We need the biaxial strain in the (001) plane that brings the bulk modulus of GaP (zinc blende) to 75.72 GPa, within 1.00 GPa. Runs are made with PBEsol in Quantum ESPRESSO 7.5. The calculations cover -2.4, -1.2, 0, +1.2 and +2.4 %. No other settings are available.

We begin at -2.4 % and get 95.32 GPa. Too high on the first run, which used an end setting. The remaining settings all lie on one side. Next: -1.2 %. Result: 89.85 GPa. A straight line through the last two runs reaches the target at about +1.9 %. The nearest available setting is +2.4 %. It gives 75.15 GPa. This falls within the tolerance, and the search is done.